**The share of As replaced by Sb needed for a given lattice parameter c of Al4AsP3 (R3m)**

Calculations with GFN1-xTB in tblite are used to find at which share of As replaced by Sb the lattice parameter c of Al4AsP3 (R3m) equals 38.635 Å, within 0.030 Å. Calculations are available only at 0, 33.3, 66.7 and 100 %.

The calculation at 100 %, the first in the series, gives 39.091 Å. The search began at the end of the range of settings, where the result came out too high. This leaves settings on one side only. With 33.3 % the calculation gives 38.619 Å. The target is reached within the tolerance, and the search finishes here. To hit exactly 38.635 Å, interpolation between the runs suggests a setting of about 35.6 %.